### On the pressure at which AlRuSb2O6 (C2/m) attains a prescribed lattice parameter a

Calculations with UPET 0.3.1, using PET-OMat-S, are employed to determine the pressure at which the lattice parameter a of AlRuSb2O6 (C2/m) equals 5.619 Å to within 0.010 Å. Calculations are, however, available only at 0, 3, 6 and 12 GPa, so the answer must be drawn from these settings alone.

We begin at 0 GPa, which gives 5.854 Å.

It is known that pressure usually shortens the lattice parameters. As the result obtained so far is too high, the search moves accordingly to 6 GPa, where the value is 5.732 Å.

On a linear estimate, the target should be met at approximately 11.6 GPa. The closest setting on offer is 12 GPa, and there the result is 5.623 Å.

The result lies within the tolerance, so no further runs are needed.